**Search over strain along [0001] under uniaxial stress for a chosen density of MgFeO3 (R-3)**

A density of 4.57 g/cm³, within 0.01 g/cm³, is targeted for MgFeO3 (R-3) by varying the strain along [0001] under uniaxial stress. All runs were made in Quantum ESPRESSO 7.5 with PBEsol. Only a fixed set of settings can be used for the runs, namely -2, -1, 0, +1 and +2 %.

The first run, at 0 %, gives 4.52 g/cm³.

The value so far is too low. Since stretching a crystal usually lowers its density, the next run uses −2 %, which gives 4.57 g/cm³. This falls within the tolerance, so the search is complete after two runs.